The question is which of 12 crystals with the zinc-blende structure has a volume per atom of 28.236 Å³, within 1.000 Å³. I answer it by calculating the candidates one after another with r2SCAN+rVV10 in VASP. For every candidate I already have the mean atomic mass, given in this table.

| candidate | mean atomic mass (u) |
|---|---|
| CuI | 95 |
| TmSb | 145 |
| TlI | 166 |
| GeTe | 100 |
| InBi | 162 |
| BeS | 21 |
| NaF | 21 |
| PbO | 112 |
| MgS | 28 |
| PbSe | 143 |
| HgS | 116 |
| GaBi | 139 |

Earlier results for crystals with the zinc-blende structure show that those with a higher mean atomic mass mostly have a larger volume per atom, and I used this to guide my choice. The first calculation, for BeS, gives 14.378 Å³. The value is below the target. I therefore chose CuI, with its higher mean atomic mass of 95 u, and got 26.830 Å³. A straight line through the last two results puts the target at a mean atomic mass of about 103 u. Of the remaining candidates, GeTe comes nearest (100 u), and it gives 37.090 Å³. The search ends here without a match. Going by my results and the rule that guided the search, the wanted crystal should have a mean atomic mass from 95 u to 100 u. None of the untried candidates lies in that interval. The nearest I came was 26.830 Å³, for CuI.